# Searching crystals with the half-Heusler structure for a given minimum optical phonon frequency

Here the goal is a minimum optical phonon frequency of 188 cm⁻¹, to within 4 cm⁻¹, among 9 crystals with the half-Heusler structure. I did the calculations one by one with SevenNet-0 in SevenNet. The table below lists the mean nearest-neighbour distance of every candidate, as known from earlier calculations.

```
candidate  mean nearest-neighbour distance (Å)
HfAgSn                                    2.91
KInIr                                     2.95
NiMoSi                                    2.41
YNiBi                                     2.81
TiRhAs                                    2.56
LuHgSn                                    2.96
MnPtSb                                    2.70
ZrCoP                                     2.48
CoPtSi                                    2.40
```

I chose the next candidate using a trend from earlier results: for crystals with the half-Heusler structure, a larger mean nearest-neighbour distance mostly means a lower minimum optical phonon frequency. For LuHgSn, my first candidate, the minimum optical phonon frequency is 95 cm⁻¹. To bring the value up, NiMoSi is chosen for its smaller mean nearest-neighbour distance (2.41 Å). Result: 188 cm⁻¹. This crystal is the one I was searching for.